At which strain along [010] under uniaxial stress does the uniaxial stress of Al3GaIn2P6 (Cm) come to -2.0 GPa, within 0.2 GPa? Calculations with GFN1-xTB in tblite answer this. Runs are possible at -2, -1, +1 and +2 % and at no other setting.

Starting at +2 %, the calculation gives 1.7 GPa. The value so far is too high. Since more stretching needs more tensile stress, the next run moves to +1 %, which gives 0.8 GPa. The straight line through the last two points crosses the target at about -2.1 %. Running at -2 %, the closest available setting, gives -1.9 GPa. That is within the accepted range of the target, so the search finishes here.